Search among crystals of four elements for a target elastic constant C12

Target: an elastic constant C12 of 105.29 GPa, within 1.00 GPa. Candidates: 12 crystals of four elements. Method: PBEsol+U in the unnamed plane-wave code, one candidate per run.

The table lists the volume per atom of every candidate, taken from earlier calculations.

```
candidate,volume per atom (Å³)
Mg3Zn2CdO6 (P31m),12.5
Ba2ZrSnO6 (P4/mmm),14.3
KLaSn2O6 (P4/mmm),13.4
BaCaZr2O6 (Fm-3m),14.2
HfTiPb2O6 (P4mm),13.4
Sr2TiGeO6 (Fm-3m),11.4
Ba2ZrTiO6 (P4/mmm),13.6
Mg3Zn2CdSe6 (P31m),25.2
KLaZr2O6 (P4/mmm),13.9
Ba2ZrHfO6 (P4/mmm),14.5
Sr2HfGeO6 (Fm-3m),12.3
BaCaHf2O6 (Fm-3m),14.0
```

For crystals of four elements, earlier results link a larger volume per atom to a lower elastic constant C12 in most cases. Candidates are chosen with this in mind. The calculation for Ba2ZrTiO6 comes first and yields 92.26 GPa. Too low. A crystal with a smaller volume per atom is chosen, Sr2HfGeO6 (12.3 Å³), and gives 105.23 GPa. The crystal meets the criterion, so no further candidate is needed. Total: two runs.